Finding the strain along [001] under uniaxial stress at which TiCu (P4/nmm) attains a chosen volume per atom

The aim here is to find at which strain along [001] under uniaxial stress the volume per atom of TiCu (P4/nmm) comes to 14.216 Å³, within 0.007 Å³. I answer this with PBE calculations in SIESTA 5.4.2. Calculations can be carried out only at the following settings: -3, -2, -1 and 0 %.

I started the search at -1 %, which gave 14.310 Å³. Given that stretching a crystal usually gives it more volume, and that the value so far was too high, the appropriate next setting was -2 %. At this setting I found 14.267 Å³. A linear estimate from the last two runs places the target near -3.2 %. I therefore ran at -3 %, the closest setting available, and obtained 14.213 Å³. This is close enough to 14.216 Å³ to fall within the tolerance, so no further runs were needed.